Using PBEsol in CP2K, I search for the pressure that gives AlIn4P5 (Imm2) an effective hole mass of 0.195 mₑ, with a tolerance of 0.004 mₑ. Only the following settings can be used for a run: 0, 2, 4, 6 and 8 GPa.

Starting at 0 GPa, I get 0.165 mₑ. Because the first run, at the end of the range, gave a value that was too low, I could only move in one direction. I chose 4 GPa and obtained 0.197 mₑ. With that, the target is met and no further runs are needed.